## Finding the biaxial strain in the (001) plane at which SrTiO3 (cubic perovskite) reaches a target density

Calculations with PBE+U in SIESTA are used to find the biaxial strain in the (001) plane that brings the density of SrTiO3 (cubic perovskite) to 4.77 g/cm³, within 0.01 g/cm³. Calculations can be done at 0, +0.8, +1.6 and +2.4 % and at no other setting.

A first calculation at 0 % yields 4.88 g/cm³. It is known that stretching a crystal usually lowers its density. With the current value too high, the search continues at +1.6 %, which yields 4.77 g/cm³. The result lies close enough to 4.77 g/cm³, so the search stops after two runs.